The aim is to find, among 14 crystals that contain aluminium, one with an elastic constant C44 of 74.5 GPa within 4.0 GPa. Candidates are calculated one at a time with LDA in CP2K.

Values of volume per atom from prior calculations are available for all candidates:

| candidate | structure | volume per atom (Å³) |
|---|---|---|
| AlSbTe2Se | R3m | 26.7 |
| Sc2AlN3 | I-4m2 | 12.6 |
| Al2Ge2Se5 | P-3m1 | 20.9 |
| Al2Co | antifluorite | 14.2 |
| ScAlO3 | R3c | 9.4 |
| Sc2AlN3 | P-3m1 | 9.9 |
| Al2SbAs | P3m1 | 25.3 |
| Al2InSb3 | I-4m2 | 30.1 |
| InAlN2 | P3m1 | 12.7 |
| AlIn2Sb2N | I-4m2 | 24.8 |
| Al3P2N | I-4m2 | 16.1 |
| Al2Ge2Te5 | P-3m1 | 26.0 |
| YAlN2 | R-3m | 11.0 |
| Al2InP2N | I-4m2 | 17.3 |

For crystals that contain aluminium, previous results indicate that the elastic constant C44 is mostly lower where the volume per atom is larger. Candidates are chosen accordingly.

The first candidate is AlSbTe2Se, whose elastic constant C44 comes out as 13.8 GPa.

This is too low, so a crystal with a smaller volume per atom is taken next: Al3P2N, whose volume per atom is 16.1 Å³. It gives 71.8 GPa.

This crystal is the one sought, and the search ends here.